### Screening crystals of space group Cm for a target band gap

One candidate at a time, PBE calculations in Quantum ESPRESSO give the band gap of 13 crystals of space group Cm, until one reaches 0.354 eV within 0.080 eV.

The mean atomic mass of each candidate is already known:

| candidate | mean atomic mass (u) |
|---|---|
| Al2SbP | 51.7 |
| In3AuSn | 132.0 |
| NiCu2Ru | 71.7 |
| Ga6As5P | 68.7 |
| MnH4BrClO2 | 22.9 |
| MgGeO3 | 29.0 |
| SiGe2PbS5 | 60.1 |
| Ni3Sn2Bi2 | 118.8 |
| Al2Ga4As3P3 | 54.2 |
| AlGaSbAs | 73.3 |
| Ni2PI | 68.8 |
| Si4GeSnC4 | 35.2 |
| Sc3Zn2GaO8 | 33.1 |

Among crystals of space group Cm, a higher mean atomic mass has mostly gone with a smaller band gap in earlier results. The search uses this as a guide.

1. The band gap of Sc3Zn2GaO8, the first candidate, comes out as 2.679 eV.
2. The result is too high. Next is Ni3Sn2Bi2, whose mean atomic mass is higher (118.8 u), giving 0.000 eV.
3. The value is below the target. A candidate with a lower mean atomic mass, AlGaSbAs at 73.3 u, gives 0.341 eV.

The target of 0.354 eV is met by AlGaSbAs, at 0.341 eV, after three runs.